Among 11 crystals that contain antimony, I looked for one with a Young's modulus of 73.8 GPa, within 2.0 GPa, calculating one at a time with PBE+D3(BJ) in VASP. For each candidate, the formation energy is known from previous calculations:

| candidate | structure | formation energy (eV/atom) |
|---|---|---|
| Al2SbAs | P-4m2 | −0.21 |
| SbI3 | P-31m | −0.67 |
| Sb4Te3Se3 | P2/m | −0.19 |
| Sb2Te2Se | R3m | −0.16 |
| AlSb | wurtzite | −0.07 |
| SbAsSe3 | R3m | −0.19 |
| Sb4TeSe3S2 | Pm | −0.27 |
| Sb2Se3 | R-3m | −0.27 |
| Sb4Te5Se | C2/m | −0.15 |
| BiSbS2I2 | Pmn2_1 | −0.59 |
| GaAlSb2 | P-4m2 | −0.09 |

Earlier results for crystals that contain antimony show that those with a higher formation energy mostly have a higher Young's modulus as well, so I used that to guide the choice.

SbAsSe3 came first and gave 70.4 GPa.

Too low, so I picked Sb4Te5Se, whose formation energy of −0.15 eV/atom is higher. Its result was 62.2 GPa.

Contrary to the rule of thumb, Sb4Te5Se ended up further from the target, so other things besides the formation energy matter too. To bring the value up, I chose AlSb, with a higher formation energy of −0.07 eV/atom, and it gave 72.5 GPa.

That puts it within the tolerance, so I stopped the search with this crystal.